Which strain along [001] under uniaxial stress gives SrTiO3 (cubic perovskite) the wanted volume per atom

The goal is the strain along [001] under uniaxial stress at which SrTiO3 (cubic perovskite) has a volume per atom of 12.19 Å³, to within 0.01 Å³. Runs use PET-OMat-S in UPET. Runs are only possible at the settings -1.5, -1, -0.5 and 0 %.

A first run at 0 % yields 12.26 Å³. So far the result is too high. It is known that stretching a crystal usually gives it more volume, so -0.5 % is the next setting to try. It gives 12.23 Å³.

From a linear estimate the target lies at about -1.17 %. Running at the nearest setting, -1 %, yields 12.19 Å³. This matches the target of 12.19 Å³ within tolerance. The search stops after three runs.

The runs discussed on this page are summarised in the table below, in the order they were made.

| strain (%) | volume per atom (Å³) |
|---|---|
| 0 | 12.26 |
| -0.5 | 12.23 |
| -1 | 12.19 |